The 9 crystals with the rock-salt structure considered here are calculated one at a time with HSE06 in the unnamed code, until one gives a band gap of 8.1 eV within 0.2 eV.

The known mean atomic masses of the candidates are as follows.

```
candidate  mean atomic mass (u)
CsCl                      84.18
NaF                       20.99
LiCl                      21.20
LaS                       85.48
CsI                      129.91
AlN                       20.49
CaSe                      59.52
CsBr                     106.41
KF                        29.05
```

In earlier results for crystals with the rock-salt structure, those with a higher mean atomic mass have mostly shown a smaller band gap. The search makes use of this. NaF is taken first. Its band gap is 8.4 eV. The result exceeds the target. The next candidate is therefore KF, whose mean atomic mass is higher at 29.05 u, and it yields 8.1 eV. As the value meets the target of 8.1 eV within the tolerance, the search ends with this crystal.